This search targets a mean nearest-neighbour distance of 2.084 Å (within 0.001 Å) for ZrHfO4 (Pc), varying the pressure. All runs use PET-OMat-S in UPET 0.3.1. Runs can be performed at 0, 2.5, 5, 7.5 and 10 GPa, but not at any intermediate setting.

The first calculation, at 0 GPa, yields 2.089 Å.

The value we have is too high, and pressure usually brings the atoms closer together. This places the next run at 2.5 GPa, which returns 2.084 Å. That result meets the target of 2.084 Å within the tolerance, and we stop after two runs.